The question was at which shear strain between [100] and [001] the mean nearest-neighbour distance of TaAlRu2 (P4/mmm) comes to 2.624 Å, within 0.001 Å. I answered it by calculations with PET-OMAD-S in UPET. As it stands, we can compute results at 0, +0.75, +1.5 and +2.25 % and at no other settings.

A first run at +1.5 % gave a value of 2.630 Å. This value is too high. As one run does not show which way to go, I tried +2.25 % next, which gave 2.623 Å. As this is within the tolerance, no further runs were needed. The search took two runs in total.